Goal of this workflow: a volume per atom of 31.2 Å³ (within 0.1 Å³) for Hg2Pb3Te5 (C2/m), reached by adjusting the biaxial strain in the (100) plane. Each run is a PBEsol calculation in Quantum ESPRESSO. Only the following settings are available for runs: -2.4, -1.2, 0, +1.2 and +2.4 %.

The first run, at 0 %, gives 30.7 Å³. The result so far is too low. Since stretching a crystal usually gives it more volume, the next run moves to +2.4 %, which gives 31.2 Å³. The result falls within the tolerance, which completes the search.